Using PBE in Quantum ESPRESSO 7.5, we search for the strain along [110] under uniaxial stress that brings the volume per atom of Cs3Sb (Fm-3m) to 50.27 Å³, accepting any result within 0.02 Å³. The calculations can be done at -3, -2, -1 and 0 % and at no other settings.

The first run, at -1 %, gives 50.58 Å³. Our current value was too high. Physics helps here: stretching a crystal usually gives it more volume. That fixes the side of the next setting, -3 %, and the run there gave 50.27 Å³. This result is inside the tolerance, so the search is complete.